Adjustment of the minimum optical phonon frequency of TaNbC2 (P-6m2) by variation of the biaxial strain in the (0001) plane

It is to be determined at which biaxial strain in the (0001) plane a minimum optical phonon frequency of 131 cm⁻¹ ± 1 cm⁻¹ is obtained for TaNbC2 (P-6m2). LDA calculations are run in the unnamed plane-wave code for this. The runs are restricted to -2.4, -1.6, -0.8 and 0 %.

The search is started at 0 %, where 125 cm⁻¹ results. Too low a value was returned by the first run, made at an extreme setting. This left settings on a single side, of which -0.8 % was taken next. It gave 131 cm⁻¹. With this, the target of 131 cm⁻¹ is met within the tolerance, and the search is ended.